The minimum direct gap of Na3LiZn2S4 (Imm2) is calculated at several values of pressure with LDA in GPAW, until it reaches 1.589 eV to within 0.020 eV. All structures used here had previously been relaxed with PBEsol. Results can only be obtained for 0, 5, 10 and 20 GPa.

The first run, at 0 GPa, gives 1.453 eV. A value below the target from the first run, taken at an end of the range, leaves only one direction open. Next in that direction is 10 GPa, with a result of 1.692 eV. On a linear estimate from the two latest runs, the target lies near 5.7 GPa. The nearest setting is 5 GPa, giving 1.586 eV. That is close enough to the target of 1.589 eV, and the search stops after three runs.